## Which biaxial strain in the (100) plane gives Mg2Al3GaO8 (C2/m) the wanted minimum direct gap

For Mg2Al3GaO8 (C2/m), the biaxial strain in the (100) plane is sought that brings the minimum direct gap to 5.68 eV, within 0.01 eV, using HSE06@PBE calculations in GPAW. The geometries used here were relaxed with PBE in an earlier step. Only the settings -2.4, -1.6, -0.8 and 0 % can be computed.

Starting at 0 %, the value is 5.54 eV.

Starting from an end of the range gave a value that was too low. All remaining settings lie on one side, and −1.6 % is next. The result is 5.69 eV.

The value falls within the tolerance, and no further runs are needed.